The task is to find the pressure at which AgCl (rock salt) has a volume per atom of 21.97 Å³, within 0.10 Å³. The runs use PBE in SIESTA. Only the following settings are available: 0, 1, 2 and 4 GPa.

First run: 0 GPa, giving 22.20 Å³. Because pressure lowers the volume per atom and the current value is too high, the next setting to try is 2 GPa. This yields 21.30 Å³. The target lies between the results at 0 GPa and 2 GPa. The next run is at 1 GPa, between them. It gives 21.70 Å³. No setting meets the tolerance. 0 GPa and 1 GPa are neighbouring settings. The target 21.97 Å³ lies between their results, but neither result is close enough. The closer one is 0 GPa, with 22.20 Å³. A straight line between the two results reaches the target at about 0.5 GPa.